### Finding the share of Te replaced by Se that gives WTe2 (single layer) a chosen lattice parameter a

The goal here is to find the share of Te replaced by Se at which WTe2 (single layer) has a lattice parameter a of 3.303 Å, within 0.010 Å. We answer this with PET-OMAD-S+D3(BJ), using UPET. Calculations are available at 0, 16.7, 66.7, 83.3 and 100 % and at no other settings.

A first calculation at 100 % yields 3.242 Å.
The first run used a setting at one end of the range, and its value came out too low. Only settings on one side remain, so the next run uses 66.7 %. It gives 3.303 Å.
This is within the tolerance, so the search ends after two runs.